### Worked example: which of the crystals of three elements has the wanted density of states near the Fermi level

We are given 9 crystals of three elements. We look for one whose density of states near the Fermi level equals 0.582 states/eV per atom to within 0.020 states/eV per atom. Each candidate is calculated separately with WC in GPAW 26.7.0. All crystal structures had been optimized with rev-vdW-DF2 before the calculations.

The mean atomic mass of each candidate is already known. It is listed below.

| candidate | mean atomic mass (u) |
|---|---|
| CuPbO2 (P4/nmm) | 75.69 |
| ZrPdSe4 (P2/m) | 85.59 |
| PdMoTe4 (P-3m1) | 118.80 |
| BiFeO3 (P4mm) | 62.56 |
| InBSb2 (Pmma) | 92.29 |
| Ga2Ge2Te5 (P-3m1) | 102.52 |
| SiSbBr (P3m1) | 76.58 |
| AlCuTe2 (Amm2) | 86.43 |
| TaSeS (R3m) | 97.33 |

Among crystals of three elements, a higher mean atomic mass mostly goes with a higher density of states near the Fermi level. This is known from earlier results. It helps us choose the next candidate. The first candidate is SiSbBr. Its density of states near the Fermi level comes out as 0.354 states/eV per atom. Too low. Next comes Ga2Ge2Te5, with a higher mean atomic mass of 102.52 u. It yields 0.373 states/eV per atom. That value is too low. A higher mean atomic mass should help, so we try PdMoTe4 (118.80 u). The result is 0.666 states/eV per atom. Step one is to fix the range. By the search rule and the results so far, the mean atomic mass of the wanted crystal lies between 102.52 u and 118.80 u. Step two is to compare the untried candidates with this range. No candidate falls within it. The closest result stays with PdMoTe4, at 0.666 states/eV per atom.